## Band gap across crystals that contain hydrogen and choice of a crystal with the wanted value

Which of 11 crystals that contain hydrogen has a band gap of 3.87 eV, within 0.20 eV? To answer this, the band gap was calculated for one candidate at a time with PBEsol in the unnamed code.

Below, the candidates are listed together with their mean atomic mass, which is known beforehand.

```
candidate,mean atomic mass (u)
HfH3 (R-3c),45.4
Cs2NaInH6 (Fm-3m),41.0
V2H (C2/m),34.3
NH4I (P4/nmm),24.2
CaHBr (P4/nmm),40.3
H4NF (P6_3mc),6.2
AlHO2 (Cmc2_1),15.0
MgH8C2S2N2O4 (P2_1/c),11.2
KH (NiAs type),20.1
NH4Br (P-43m),16.3
InH (CsCl type),57.9
```

Among crystals that contain hydrogen, a higher mean atomic mass has mostly gone with a smaller band gap in earlier results, and the choice of candidates follows this trend.

The first candidate is MgH8C2S2N2O4, with a calculated band gap of 4.36 eV. The value lies above the target. The search therefore moves to NH4Br, whose mean atomic mass of 16.3 u is higher, and obtains 4.18 eV. From a straight line through the two most recent results, the target corresponds to a mean atomic mass of roughly 25.1 u. The nearest remaining candidate, NH4I (24.2 u), gives 3.80 eV. This crystal is therefore the one sought, and the search ends here.